### Screening crystals that contain tantalum for a target volume per atom

The aim is to find, among 10 crystals that contain tantalum, a crystal whose volume per atom is 8.44 Å³, to within 0.30 Å³. Candidates are calculated one after the other using PBEsol in GPAW 26.7.0. The table below gives the known mean atomic mass for each candidate.

| candidate | mean atomic mass (u) |
|---|---|
| ZrTaSi (Pnma) | 100 |
| TiTaW2Mo4 (P4/mmm) | 123 |
| TaWGe4 (Cmmm) | 109 |
| TiTaCN (Pmm2) | 64 |
| LuTaO4 (P2/c) | 70 |
| TaBe12 (I4/mmm) | 22 |
| TaCd2 (Cmmm) | 135 |
| TaFe2 (cubic Laves) | 98 |
| Ta6VSiC4 (P-6m2) | 101 |
| TaRuCN (P3m1) | 77 |

As a guide, earlier results show that crystals that contain tantalum with a higher mean atomic mass mostly have a larger volume per atom.

Starting with Ta6VSiC4, the calculation gives 12.84 Å³.

That is too high, so the next candidate has a lower mean atomic mass: TiTaCN, with 64 u. It gives 10.58 Å³.

The last two results, joined by a straight line, suggest a mean atomic mass of about 29 u. Next is therefore TaBe12, at 22 u, the nearest remaining candidate, giving 8.62 Å³.

This is the crystal that was being looked for, so the search ends here.